### Tuning the mean nearest-neighbour distance of VNiP (half-Heusler) through the shear strain between [001] and [110]

Sought is the shear strain between [001] and [110] at which VNiP (half-Heusler) has a mean nearest-neighbour distance of 2.3178 Å (within 0.0010 Å). Calculations with SevenNet-l3i5 in SevenNet are used for this. Runs can be performed at the following settings only: 0, +1.2, +2.4 and +3.6 %.

The search is started at +3.6 %, where 2.3096 Å results. Too low a value was returned by the first run, made at an extreme setting. This left settings on a single side, of which +1.2 % was taken next. It gave 2.3257 Å. The last two runs are joined by a straight line, which meets the target at about +2.4 %. The nearest setting, +2.4 %, gives 2.3176 Å. With this, the target of 2.3178 Å is met within the tolerance, and the search is ended.